**Finding a crystal with the right density among crystals of space group R-3m that contain oxygen**

We have 13 crystals of space group R-3m that contain oxygen and want the one whose density is 6.433 g/cm³, within 0.300 g/cm³. Each candidate gets its own SevenNet-l3i5 calculation in SevenNet 0.13.0, one after another.

For every candidate the mean atomic mass is already known, and here it is:

| candidate | mean atomic mass (u) |
|---|---|
| Mg2AlGa3O8 | 29 |
| Mg3ZnO4 | 25 |
| Mg3Zn2O5 | 28 |
| LiAu3O2 | 105 |
| ZnCuO2 | 40 |
| LiCu3O2 | 38 |
| Sc3Zn2AlO8 | 30 |
| MgCoO2 | 29 |
| Y4Zr3HfO14 | 47 |
| SrCa3O4 | 34 |
| InAgO2 | 64 |
| NaCdO2 | 42 |
| InAu3O2 | 123 |

We lean on earlier results for crystals of space group R-3m that contain oxygen here, which show that those with a higher mean atomic mass mostly also have a higher density.

Our first pick is MgCoO2. It comes out at 4.945 g/cm³.

Since that is too low, Y4Zr3HfO14, with a higher mean atomic mass of 47 u, is next. Result: 5.777 g/cm³.

The linear estimate from the last two results is a mean atomic mass of about 61 u. Of those left, InAgO2 is nearest, with 64 u, and it comes out at 6.839 g/cm³.

We were aiming for 6.433 g/cm³, and combining everything computed so far with the rule we searched by, the wanted crystal should have a mean atomic mass between 47 u and 64 u. The trouble is that no untried candidate lies in that range. Across three runs, the closest value was 6.839 g/cm³, for InAgO2.